Here is how I searched 14 crystals that contain sodium for a volume per atom of 15.63 Å³, within 0.90 Å³. The runs used SCAN in GPAW 26.7.0, one candidate at a time.

Each candidate's mean atomic mass was already available:

| candidate | mean atomic mass (u) |
|---|---|
| Na3ScF6 (Fm-3m) | 23 |
| KNa2P (Heusler) | 29 |
| NaCl (rock salt) | 29 |
| NaSbN2 (R-3m) | 43 |
| Na4AsBr (I4/mmm) | 41 |
| Na3YF6 (Fm-3m) | 27 |
| Na3TlF6 (Fm-3m) | 39 |
| NaAlO2 (P6_3/mmc) | 20 |
| NaPb3 (Cu3Au type) | 161 |
| Na3GaF6 (Fm-3m) | 25 |
| KNa2Sb (Heusler) | 52 |
| NaI (rock salt) | 75 |
| RbNaSe (half-Heusler) | 62 |
| Cs2NaBiBr6 (Fm-3m) | 98 |

The choice follows a trend seen for crystals that contain sodium: where the mean atomic mass is higher, the volume per atom is mostly larger too. The first candidate was Cs2NaBiBr6. Its volume per atom came out at 37.18 Å³. Too high. Next was NaAlO2, with a lower mean atomic mass of 20 u. The result was 11.11 Å³. Too low. Next was Na3TlF6, with a higher mean atomic mass of 39 u. The result was 15.69 Å³. This one fits, so I stopped here.